Which of 10 crystals that contain barium has a maximum instantaneous d-shell moment of 1.42 μB, to within 0.10 μB? To answer this, candidates are calculated one after another with PBEsol+DMFT in w2dynamics 1.1.5 on the bands of Quantum ESPRESSO 7.5. Prior to these calculations, all structures were relaxed with r2SCAN. The DMFT results are for the paramagnetic state at 600 K. Earlier calculations provide the maximum lasting d-shell moment for every candidate, as given in the following table.

```
candidate                  max. lasting moment of a d shell (μB)
BaSrCuO3 (Pmmm)                                             0.29
BaTiAl2O6 (P4/mmm)                                          0.00
BaNiIr2 (R3m)                                               0.17
BaFeO3 (cubic perovskite)                                   3.81
BaNi2As2 (I4/mmm)                                           0.07
Ba2NbFeO6 (Fm-3m)                                           4.70
Ba2ZrPdO6 (Fm-3m)                                           0.02
Ba6Ni5S15 (R32)                                             0.27
Ba2HfNbO6 (Fm-3m)                                           0.39
Ba2FeBiO6 (Fm-3m)                                           3.32
```

For crystals that contain barium, earlier results indicate that the maximum instantaneous d-shell moment is mostly larger where the maximum lasting d-shell moment is larger. This trend is used to choose the next candidate. The first calculation, for Ba2ZrPdO6, gives 1.10 μB. Since the result is too low, the search moves to a larger maximum lasting d-shell moment. The candidate Ba2HfNbO6, whose maximum lasting d-shell moment is 0.39 μB, gives 1.48 μB. It is thus the crystal that was sought, and the search ends here.